The question is which of 10 crystals that contain thallium has a shear modulus of 57 GPa, within 2 GPa. The shear modulus is calculated with PBEsol in VASP 6.6.1, one candidate at a time.

The following table gives, for each candidate, the volume per atom obtained in earlier calculations.

```
candidate          structure  volume per atom (Å³)
LuTlTe2                 R-3m                 32.02
TlCl               rock salt                 31.70
NaGa2TlTe4              I422                 28.48
TlBiO3      cubic perovskite                 15.30
KTlI2                  P-3m1                 42.27
Zr3Tl                  Pm-3n                 21.77
SrTl               CsCl type                 32.58
LaTl               CsCl type                 30.09
CsTiTlBr6               P3m1                 32.02
TlAgS                   Pnma                 22.96
```

The choice is guided by earlier results for crystals that contain thallium, in which the shear modulus mostly falls as the volume per atom rises.

The search opens with KTlI2, for which the result is 6 GPa. Since the result lies below the target, the next candidate should have a smaller volume per atom. The crystal TlAgS, with 22.96 Å³, gives 12 GPa. As the result is too low, the search moves to a smaller volume per atom and takes TlBiO3 (15.30 Å³), which comes out at 57 GPa. With this the result falls inside the tolerance, which identifies the crystal that was looked for.